For KLaSiS4 (P2_1/m), the biaxial strain in the (001) plane is sought at which the density comes to 2.958 g/cm³, with a tolerance of 0.007 g/cm³. Each run uses PET-OMat-S as implemented in UPET. The available runs are restricted to the settings -1.2, 0, +1.2 and +2.4 %.

The search starts at +1.2 %, where the result is 2.911 g/cm³. The last value was too low. Because stretching a crystal usually lowers its density, the search continued at 0 %, where the value is 2.959 g/cm³.

This meets the target within the tolerance, and the search is concluded. The setting for exactly 2.958 g/cm³, interpolated between the runs, is about +0.02 %.